Here is how I searched 10 crystals that contain sulfur for a volume per atom of 20.20 Å³, to within 0.30 Å³. Each candidate was calculated separately with SCAN in VASP 6.6.1. These are the candidates, each with its known mean atomic mass:

| candidate | mean atomic mass (u) |
|---|---|
| MgCd2S3 (Imm2) | 58 |
| Hg2TeS (P-4m2) | 140 |
| VS (NiAs type) | 42 |
| AlPS4 (I-4) | 31 |
| GeS (R3m) | 52 |
| La3AgSiS7 (P6_3) | 65 |
| MgS (wurtzite) | 28 |
| Zn2TeS (P3m1) | 73 |
| In4TeSeS4 (P1) | 79 |
| SrS (rock salt) | 60 |

From what we already know about crystals that contain sulfur, a larger volume per atom usually comes with a higher mean atomic mass. That guided the next pick.

For In4TeSeS4, my first calculation, I got 24.39 Å³.

The result exceeded the target, and a candidate with a lower mean atomic mass was chosen, GeS at 52 u. This gave 20.39 Å³.

So this one fits, and I did not need to look further.